Among 10 crystals of space group P-3m1, we look for one with a Young's modulus of 78 GPa, within 2 GPa, calculating each candidate separately with rev-vdW-DF2 in VASP. The volume per atom of each candidate is known from earlier calculations and is listed below.

```
candidate    volume per atom (Å³)
Mg2Al2Te2S3                 24.05
Zn3H4O5                      8.58
Mg3ZnI8                     33.63
Zr2Se3S                     24.54
MgPb2S3                     23.39
ReSeS                       18.52
MgZn3I8                     32.53
Zr2SeS3                     23.15
TiTaS4                      18.87
FeH2O2                       8.03
```

Earlier results indicate that, for crystals of space group P-3m1, the Young's modulus is mostly lower where the volume per atom is larger. The choice of candidates follows this pattern.

For MgZn3I8, the first candidate, the calculated Young's modulus is 25 GPa. The value falls short of the target, so the next choice is Zn3H4O5, whose volume per atom is smaller at 8.58 Å³. Its result is 79 GPa. This crystal meets the target within the tolerance, which ends the search after two runs.